Among 9 crystals that contain hydrogen, we look for a volume per atom of 12.60 Å³, within 0.50 Å³. One candidate at a time, r2SCAN calculations in the unnamed code give the volume per atom.

The table lists the mean atomic mass of each candidate, which is already known.

```
candidate	structure	mean atomic mass (u)
CsH	zinc blende	67.0
H3F2	P1	8.2
Sb2H	R-3m	81.5
Hg8H	R-3m	178.4
NaH	CsCl type	12.0
CaAlSiH	P3m1	24.0
NaH	rock salt	12.0
CsHS	I4/m	55.3
KHF2	I4/mcm	19.5
```

For crystals that contain hydrogen, earlier results link a higher mean atomic mass to a larger volume per atom in most cases, and we pick candidates accordingly.

1. We start with Sb2H, which gives 22.91 Å³.
2. We need a lower result, so we take CaAlSiH, with a lower mean atomic mass of 24.0 u. The calculation gives 17.44 Å³.
3. Too high, so we pick NaH (CsCl type), with a lower mean atomic mass of 12.0 u, and get 12.61 Å³.

This crystal matches the target of 12.60 Å³, and the search ends.